The density of SiGe3 (P2_1/m) is to be brought to 4.591 g/cm³, within 0.010 g/cm³, by choosing the biaxial strain in the (001) plane. The calculations use LAMMPS with Tersoff. Calculations can be done at -2, -1, 0, +1 and +2 % and at no other setting.

Starting at 0 %, the result is 4.656 g/cm³. It is known that stretching a crystal usually lowers its density. With the current value too high, the search continues at +2 %, which yields 4.521 g/cm³. A straight line through the last two runs reaches the target at about +1.0 %. The nearest setting available is +1 %, which gives 4.588 g/cm³. That meets the target: at +1 % the value is 4.588 g/cm³, after three runs.